Using PBE in SIESTA 5.4.2, we look for the strain along [001] under uniaxial stress that gives BaNi2As2 (I4/mmm) a transverse strain of -0.728 %, within 0.060 %. Only a discrete set of settings can be examined here, namely -2, -1, +1 and +2 %.

At +1 %, the starting point, the result is -0.333 %.

The value so far is too high. Since a crystal that is stretched in one direction usually shrinks across it, the next setting lies on the side that corrects this, and it is +2 %. It gives -0.708 %.

The result meets the target of -0.728 % within the tolerance, which ends the search after two runs.